The aim here is to find the shear strain between [1-100] and [11-20] at which the Fermi velocity of MoN (NiAs type) reaches 7.069 ×10⁵ m/s, within 0.020 ×10⁵ m/s. This is done with calculations using PBE in Quantum ESPRESSO 7.5. A separate method, PBEsol, was used to relax the crystal structures before these calculations were made. Calculations can only be carried out at the following settings: 0, +2.25, +4.5 and +6.75 %.

Starting at +4.5 %, the calculated value is 6.927 ×10⁵ m/s. The result lies below the target, but with only one run it is not clear which way to move. A second run at +6.75 % gives 6.773 ×10⁵ m/s. Drawing a straight line through the last two results puts the target at about +2.4 %. The closest available setting is +2.25 %, and there the value is 7.027 ×10⁵ m/s.

The last step went the right way but not far enough, so the next run goes further, to 0 %. This gives 7.078 ×10⁵ m/s. This meets the target of 7.069 ×10⁵ m/s within the tolerance, and the search ends. Interpolation between the runs gives about +0.40 % as the setting for exactly 7.069 ×10⁵ m/s.